## Locating a desired mean nearest-neighbour distance among crystals that contain nitrogen

I searched 12 crystals that contain nitrogen for a mean nearest-neighbour distance of 2.22 Å within 0.01 Å. The mean nearest-neighbour distance of each candidate was computed individually with r2SCAN in VASP. For all candidates the mean atomic mass is known beforehand, as shown here.

| candidate | structure | mean atomic mass (u) |
|---|---|---|
| HfV3N4 | I4/mmm | 48 |
| ScAl2InN4 | Pm | 34 |
| La2HfS2N2 | P-6m2 | 78 |
| ScAlIn4N6 | Pm | 51 |
| AlGa2InPN3 | Pm | 44 |
| Hf3Nb2N5 | R-3m | 79 |
| Hf6C5N | P-3m1 | 95 |
| MgGeN2 | Pna2_1 | 31 |
| AlB4P4N | R3m | 21 |
| LaZrNO2 | I2_12_12_1 | 55 |
| TaNb5C2N4 | C2/m | 60 |
| TaAgN2 | R-3m | 79 |

Earlier results show a tendency among crystals that contain nitrogen: a higher mean atomic mass mostly goes with a larger mean nearest-neighbour distance. This served as a guide for the choice. I began with Hf6C5N, which gave 2.28 Å. As the result was above the target, the next candidate needed a lower mean atomic mass. Hf3Nb2N5, with 79 u, gave 2.23 Å. This crystal is the one that was sought, and the search ended after two runs.